Searching among crystals of three elements for a given effective hole mass

Calculations with LDA in GPAW 26.7.0 are used to find which of 13 crystals of three elements reaches an effective hole mass of 0.533 mₑ, within 0.020 mₑ. We go through the candidates one by one. Earlier calculations provide a useful starting point. The table lists the band gap of every candidate.

```
candidate              band gap (eV)
GaInSe2 (P-3m1)                  0.4
Al3GaP4 (P-43m)                  1.5
Ga2BP3 (I-4m2)                   0.5
MgZnSe2 (P3m1)                   1.6
MgGeO3 (R-3)                     4.2
BPSe4 (I-4)                      0.8
PbZrO3 (P4mm)                    2.1
LuAgO2 (R-3m)                    2.3
Zn4TeSe3 (Cm)                    0.8
Zn3BeS4 (P3m1)                   2.6
HfPdSi (half-Heusler)            0.8
Al2SeS (P6_3mc)                  1.1
SrLiP (P-62m)                    1.1
```

For crystals of three elements, earlier results suggest a pattern. Where the band gap is larger, the effective hole mass is mostly larger as well. We let this guide the search.

We start the search with Al2SeS and obtain 0.465 mₑ.

That is too low, so next we pick a crystal with a larger band gap: Al3GaP4, at 1.5 eV. It gives 0.315 mₑ.

With Al3GaP4 we moved away from the target, not toward it. The band gap is a guide, not a rule, so the search continues. We are below the target, so the next crystal should have a larger band gap. PbZrO3 fits, with 2.1 eV, and gives 0.526 mₑ.

That is close enough to 0.533 mₑ, and the search ends with this crystal.